Which pressure brings the lattice parameter c of V3MoO8 (Cm) to 6.15 Å, give or take 0.01 Å? The calculations below, done with LDA in the unnamed plane-wave code, settle it. The available runs are at 0, 3, 6, 9 and 12 GPa, and computing at any other setting was not possible.

A first run at 0 GPa yields 6.28 Å. Here the physics helps: pressure usually shortens the lattice parameters. With the current value too high, the search moves to 6 GPa, giving 6.15 Å. Close enough: the result is within tolerance, and two runs were needed in total.